Target: a band gap of 2.139 eV for AlB2N3 (Cm), tolerance 0.004 eV. Variable: pressure. Calculations: rev-vdW-DF2 in VASP 6.6.1. Calculations can be carried out for 0, 1.5, 3 and 4.5 GPa only, and at no other setting.

The search starts at 0 GPa, which gives 2.114 eV.
First run at an extreme setting: value too low. Remaining settings are all on one side. Next run: 3 GPa, result 2.163 eV.
By a linear estimate, the target lies at about 1.5 GPa. Running at the nearest available setting, 1.5 GPa, gives 2.137 eV.
The result meets the target of 2.139 eV within tolerance. The search ends after three runs.

Runs described above, in the order in which they were made:

```
pressure (GPa),band gap (eV)
0,2.114
3,2.163
1.5,2.137
```